At what share of Si replaced by C does the longitudinal speed of sound of Si (diamond) equal 8.172 km/s to within 0.500 km/s? This is determined by PET-OMAD-S calculations in UPET. Runs can be performed at 0, 62.5, 87.5 and 100 %, and at no other setting.

The first run, at 62.5 %, gives 12.817 km/s. The value is above the target. To find which way the setting must move, a second run is made at 87.5 %, which gives 14.791 km/s. From the last two runs a linear estimate gives about 4 %, so the next run is at 0 %, the nearest setting to it. It returns 8.176 km/s. The result lies within the tolerance, so the search ends here.